The aim is to find the strain along [110] under uniaxial stress at which BP (zinc blende) has a band gap of 0.995 eV, within 0.010 eV. The runs were made with PBEsol+D3(BJ) in GPAW. Only the settings -1.5, -1, -0.5 and 0 % are available for runs.

The result of the first run, at 0 %, is 1.087 eV.

The first run used a setting at one end of the available range, and its result was too high. Only settings on one side of it remain, so the next run uses -0.5 %, which gives 1.028 eV.

The last two results, joined by a straight line, reach the target at about -0.78 %. A run at -1 %, the nearest setting, gives 0.966 eV.

Since the results for -1 % and -0.5 % bracket 0.995 eV but neither is within the tolerance, no available setting meets the target. The closest result, 0.966 eV, comes from -1 %. A linear estimate between the two puts the target at approximately -0.77 %.